**Adjustment of biaxial strain in the (11-20) plane for a prescribed volume per atom of Sc2TaNbN4 (P3m1)**

Sought: the biaxial strain in the (11-20) plane that gives Sc2TaNbN4 (P3m1) a volume per atom of 11.185 Å³, within 0.030 Å³. All runs were made with PET-OMat-S in UPET 0.3.1. No settings other than -1.2, 0, +1.2 and +2.4 % were considered in the calculations.

At 0 %, the first run yields 11.006 Å³. The next run used +2.4 %, which gave 11.385 Å³. This setting was chosen on the side indicated by physics, since stretching a crystal usually gives it more volume and the preceding value was too low. The last two runs, joined by a straight line, place the target at about +1.1 %. At +1.2 %, the nearest setting available, 11.195 Å³ is obtained. The deviation from the target is within the tolerance. The search was therefore closed.